### Which of the crystals that contain zirconium reaches a target density

The target is a density of 7.3 g/cm³, with a tolerance of 0.1 g/cm³. We compute candidates from 12 crystals that contain zirconium one after the other, using PBEsol in VASP 6.6.1. Each candidate comes with a known mean atomic mass, as listed here:

```
candidate,mean atomic mass (u)
ZrGe3O8 (Immm),36
ZrHfVSe6 (P3m1),88
ZrHf2Sn3N8 (C2/m),65
BaZrO3 (cubic perovskite),55
Zr2TaNbN4 (P2_1/m),64
ZrAl6W (P4/mmm),55
Zr3SiO8 (P-4m2),36
Zr2PdWSi4 (Pm),73
Zr5Te4 (I4/m),107
ZrNiO3 (R3c),40
SrZrO3 (P4/mbm),45
Ba4ZrHf3O12 (Im-3m),68
```

Earlier results for crystals that contain zirconium show that those with a higher mean atomic mass mostly have a higher density. This guides the choice of the next candidate.

We start with ZrHfVSe6. The calculation gives 6.6 g/cm³. The result lies below the target. We move to a higher mean atomic mass and choose Zr5Te4 (107 u), which yields 7.3 g/cm³. With its value inside the tolerance around the target of 7.3 g/cm³, this crystal completes the search after two runs.